# Zn5TeSeS3 (Imm2): finding the right biaxial strain in the (001) plane for a target volume per atom

So for Zn5TeSeS3 (Imm2), we're looking for the biaxial strain in the (001) plane where the volume per atom comes out at 21.28 Å³, within 0.01 Å³. The runs are PET-OMAD-S, done in UPET 0.3.1. We can't pick any setting we like. We can run at -1.5, -1, -0.5 and 0 %, and only there.

Let's begin at 0 %. We get 21.44 Å³. Right now we are too high. Here is the physics: stretching a crystal usually gives it more volume. That points to −1 %. The result is 21.27 Å³. This one is within the tolerance. So we are finished. It took two runs. Interpolated between the runs, the setting for exactly 21.28 Å³ is about −0.941 %.